# Matching a target band gap within a set of crystals of three elements

The 11 candidates are crystals of three elements, and the aim is a band gap of 1.898 eV within 0.060 eV. Calculations use PBE0 in VASP 6.6.1, one candidate per run. Relaxation of the structures was done earlier, with rev-vdW-DF2, a different method. Known in advance for all candidates is the mean atomic mass, given in the following table.

| candidate | structure | mean atomic mass (u) |
|---|---|---|
| CaSe4S | Pmn2_1 | 64.7 |
| Sn3Se5S | P3m1 | 87.0 |
| Sc4GeTe7 | P-3m1 | 95.5 |
| Sn2OF2 | C2/m | 58.3 |
| ZnGeO2 | P4mm | 42.5 |
| Al2PN | P-6m2 | 24.7 |
| Ge2SeS | Amm2 | 64.1 |
| MgSn3O4 | R3m | 55.6 |
| WMoSe4 | P-6m2 | 99.3 |
| W2Te3Se | P3m1 | 138.2 |
| ZnSnO2 | P4mm | 54.0 |

Previous results for crystals of three elements indicate that a higher mean atomic mass mostly comes with a smaller band gap. Candidates were chosen with this in mind.

The first candidate is Sc4GeTe7, with a band gap of 1.817 eV. Too low. Next comes Sn3Se5S, whose mean atomic mass is lower (87.0 u). Result: 1.872 eV. This crystal matches the target, so the search is stopped. Total: two runs.